# Setting the strain along [010] under uniaxial stress so that Al2Ga3InSb6 (Cm) has the required mean nearest-neighbour distance

Task: determine the strain along [010] under uniaxial stress for which the mean nearest-neighbour distance of Al2Ga3InSb6 (Cm) equals 2.6664 Å to within 0.0007 Å, using PET-MAD-S 1.6 calculations in UPET 0.3.1. We may carry out runs at -2.4, -1.6, -0.8 and 0 % and at no intermediate or additional settings.

Run 1 at 0 %: 2.6725 Å.

The current result is too high. Given that stretching a crystal usually moves its atoms apart, -1.6 % is the sensible next choice, and it yields 2.6681 Å.

Linearly, the target would lie at about -2.22 %. The closest setting available is -2.4 %. It gives 2.6644 Å.

The target of 2.6664 Å falls between the results for -2.4 % and -1.6 %, which are adjacent settings, yet neither result is within the tolerance. We therefore report the closest, -1.6 %, at 2.6681 Å. Linear interpolation between the two places the target at roughly -1.97 %.